## Finding the biaxial strain in the (001) plane that gives Sr2HfTiO6 (Amm2) a set minimum direct gap

The task: find the biaxial strain in the (001) plane that gives Sr2HfTiO6 (Amm2) a minimum direct gap of 3.327 eV, within 0.006 eV. We calculate with r2SCAN in VASP 6.6.1. We restrict the search to the settings we can compute, which are -0.75, 0, +0.75 and +1.5 %.

The search starts at -0.75 %, with a result of 3.353 eV.

The first run used a setting at one end of the range and gave a value that is too high. Only settings on one side remain. The next run therefore uses +0.75 %, which gives 3.287 eV.

Fit a straight line to the last two points. It predicts the target at about -0.16 %. At 0 %, the nearest setting, we obtain 3.329 eV.

This meets the target of 3.327 eV. The search ends.

Read the table from top to bottom to follow the runs as they happened.

| strain (%) | minimum direct gap (eV) |
|---|---|
| -0.75 | 3.353 |
| 0.75 | 3.287 |
| 0 | 3.329 |